The question is at which strain along [110] under uniaxial stress the volume per atom of Ba2TiMoO6 (P4/mmm) reaches 12.61 Å³, within 0.01 Å³. Calculations with PBEsol in VASP are used to answer it. The accessible settings are limited to -3.6, -2.4, -1.2 and 0 %.

The initial run is made at -2.4 % and gives 12.68 Å³. The value so far is too high. It is known that stretching a crystal usually gives it more volume. The next run therefore uses -3.6 %, which gives 12.61 Å³. This result is within the tolerance. No further run is needed.